Here's a search for the share of Se replaced by S at which BeSe (zinc blende) has a maximum zone-centre vibration frequency of 643 cm⁻¹ (tolerance 3 cm⁻¹). All runs are PBEsol, done in VASP 6.6.1. Keep in mind that runs are only possible at 0, 25, 50, 75 and 100 %, so the answer has to be one of those settings.

At 25 %, the first calculation comes out at 625 cm⁻¹. That's too low, and from one run there's no telling which way to go, so the second run is at 75 %. It gives 658 cm⁻¹.

A straight line through the last two runs hits the target at about 52 %. The nearest setting available is 50 %, which gives 643 cm⁻¹. Good enough, as it's inside the tolerance, and the search ends there.